At which strain along [0001] under uniaxial stress does the band gap of MgZnSe2 (P3m1) reach 2.08 eV, within 0.02 eV? Calculations with r2SCAN in VASP 6.6.1 answer this question. At present, runs can be set up at 0, +1.5, +3 and +4.5 % only.

Starting at 0 %, the calculation yields 2.25 eV. Because the opening run already used the outermost setting and came out too high, the search could move in one direction only. The next run used +3 %, with the result 2.13 eV. The last two runs, joined by a straight line, point to about +4.2 %. Taking the nearest setting, +4.5 %, gives 2.05 eV. Although 2.08 eV lies between the results for +3 % and +4.5 %, two neighbouring settings, neither is within the tolerance, and the search stops without a match. The nearer is +4.5 %, giving 2.05 eV. Linear interpolation between them reaches the target at about +3.9 %.